The aim here is to find the share of Mg replaced by Ca at which the volume per atom of MgSe (rock salt) reaches 24.964 Å³, within 0.300 Å³. The calculations use r2SCAN in VASP. The settings available for the runs were 0, 25, 50, 75 and 100 %, and no others.

The search begins at 100 %, with a result of 26.244 Å³. Our first run used the outermost setting there is, and the value it gave is too high. That leaves just one side to explore, so we move on to 50 %, which yields 23.563 Å³.

A straight line through the last two runs reaches the target at about 76 %. The nearest available setting is 75 %, which gives 24.957 Å³. The result is within the tolerance, so the search is complete after three runs in total.